**Searching crystals of three elements for a target degree of spin polarisation near the Fermi level**

The task is to find, among 9 crystals of three elements, a crystal whose degree of spin polarisation near the Fermi level lies within 1.0 % of 19.3 %. Candidates are calculated one after the other with MS2 in GPAW 26.7.0. All structures used here had first been relaxed with PBE. Each candidate's mean atomic mass is known beforehand and is shown in the following table.

```
candidate                  mean atomic mass (u)
LaMn2Si2 (I4/mmm)                          61.0
MnNi2Ge (Heusler)                          61.2
Co2AgIr (P4/mmm)                          104.5
SrRuO3 (cubic perovskite)                  47.3
MnNiP (P-62m)                              48.2
Ni2PBr (R3m)                               57.1
MnAuP (P-62m)                              94.3
Al2CoCu (P4/mmm)                           44.1
MnWB8 (P2/m)                               32.5
```

Earlier results for crystals of three elements show that those with a higher mean atomic mass mostly have a higher degree of spin polarisation near the Fermi level. This guides the choice of the next candidate.

Starting with Ni2PBr, the calculation gives 41.9 %. The result is too high. Turning to a lower mean atomic mass, the next candidate is MnWB8 (32.5 u), which gives 7.5 %. According to a straight line through the last two results, a mean atomic mass of about 40.9 u should meet the target. The closest of the remaining crystals is Al2CoCu, with 44.1 u, which gives 10.3 %. This is too low, so a crystal with a higher mean atomic mass is next: MnNiP, whose mean atomic mass is 48.2 u. It gives 19.8 %. This crystal is the one that was looked for, and the search ends after four runs.